For W2MoSi6 (Fmmm), we look for the thickness of a film with (010) faces that gives a density of states near the Fermi level of 0.35 states/eV per atom within 0.04 states/eV per atom. The density of states near the Fermi level is calculated with PBE, using the unnamed code. The available settings are 3.9, 7.9, 11.8 and 15.7 Å. Values between them cannot be run.

The first setting tried is 7.9 Å, which gives 0.59 states/eV per atom. The result is too high, and one point does not give a direction. A second run at 11.8 Å gives 0.47 states/eV per atom. Continuing in the same direction, we run at 15.7 Å. The result is 0.35 states/eV per atom. The value is close enough to the target of 0.35 states/eV per atom, so no further run is needed.